I search 10 crystals of space group Cmmm that contain oxygen for a volume per atom of 13.703 Å³, allowing 0.200 Å³. One candidate at a time, I compute the volume per atom with r2SCAN in VASP 6.6.1.

The mean atomic mass of each candidate is already known and listed below.

| candidate | mean atomic mass (u) |
|---|---|
| ScTaO4 | 48.32 |
| Hf2VWO8 | 59.98 |
| YTaO4 | 55.64 |
| LaTaO4 | 63.98 |
| MgZnSn2O4 | 48.89 |
| La3TiBi2O9 | 68.44 |
| HfSiGe2O8 | 39.99 |
| BaSrZr2O6 | 50.34 |
| ZrNb3O8 | 41.49 |
| GeSn3O8 | 46.40 |

Earlier results for crystals of space group Cmmm that contain oxygen show that those with a higher mean atomic mass mostly have a larger volume per atom. I use this to choose the next candidate.

For La3TiBi2O9, my first candidate, I obtain 15.193 Å³.

The result is above the target. Next I try LaTaO4, whose mean atomic mass is lower (63.98 u), and obtain 14.793 Å³.

A straight line through the last two results puts the target at a mean atomic mass of about 51.83 u. Of the crystals left, BaSrZr2O6 comes nearest (50.34 u), and it gives 14.496 Å³.

To bring the value down I need a lower mean atomic mass, so I calculate ScTaO4 (48.32 u) and find 11.949 Å³.

The straight line through the last two results crosses the target at a mean atomic mass of about 49.71 u. I therefore calculate MgZnSn2O4 (48.89 u), which gives 13.708 Å³.

This is the crystal I was looking for, found after five runs.